### Which share of Ga replaced by B gives GaN (zinc blende) the wanted refractive index at 589 nm with excitons

This entry tracks a search over share of Ga replaced by B for GaN (zinc blende). The target is a refractive index at 589 nm with excitons of 2.219 within 0.020, and each run uses HSE06+BSE in VASP. The geometries used here come from an earlier relaxation with HSE06. Available settings for the runs: 0, 25, 50, 75 and 100 %, and no others.

The search starts at 25 %, which gives 2.387. Above target so far. To find out which way to go, the next run is at 0 % and gives 2.470. Drawing a straight line through the two latest results puts the target at about 76 %, so 75 % is used as the nearest available setting. Result: 2.216. This meets the tolerance. Search finished.

The table below collects every run so far, in order of execution.

```
share replaced (%)	refractive index at 589 nm, with excitons
25	2.387
0	2.470
75	2.216
```